The goal is an effective hole mass of 1.913 mₑ for SiCO4 (I4_1md), with a tolerance of 0.020 mₑ, and the setting we vary is the strain along [110] under uniaxial stress. Each run is an r2SCAN calculation in VASP 6.6.1. Runs exist for -2.4, -1.2, 0, +1.2 and +2.4 %. Those are the only settings we can pick from.

Starting at +2.4 %, the result is 2.270 mₑ. So the opening run was at the edge of the range, and it gave too high a value. There is no room to go further out, which means every remaining candidate is on one side. We take +1.2 % next and get 2.175 mₑ. Using a straight line through the two latest runs, we'd expect the target at about -2.1 %. We run the nearest setting, -2.4 %, and get 1.911 mₑ. So the result falls within the tolerance, and the search is finished after three runs.